The question was which of 12 crystals of space group P3m1 has a density of states near the Fermi level of 0.61 states/eV per atom, to within 0.02 states/eV per atom. I calculated the density of states near the Fermi level for one candidate at a time with r2SCAN+rVV10 in VASP 6.6.1. Bear in mind that the structures were relaxed with a different method, rev-vdW-DF2, before these runs. For guidance, the table below gives the known mean atomic mass of each candidate.

| candidate | mean atomic mass (u) |
|---|---|
| TaReSe2S2 | 98.20 |
| Re2Te3Se | 139.03 |
| Pt3Te2Se4 | 128.48 |
| GaInBiN | 101.88 |
| Si2Sn3C3 | 56.04 |
| Si2Pb3C3 | 89.23 |
| ZrWTe3Se | 122.81 |
| Si2Ge3C3 | 38.76 |
| ReSnS4 | 72.19 |
| NbReTe4 | 131.59 |
| HfWSeS3 | 89.58 |
| Si3Ge2Sn2C3 | 50.30 |

For crystals of space group P3m1, previous results suggest that where the mean atomic mass is higher, the density of states near the Fermi level is mostly higher too. I let that guide the search. The first candidate was Si3Ge2Sn2C3, with a density of states near the Fermi level of 0.14 states/eV per atom. With the result too low, I turned to NbReTe4, which has a higher mean atomic mass (131.59 u), and obtained 0.61 states/eV per atom. This crystal fits the target, so no further candidates needed checking.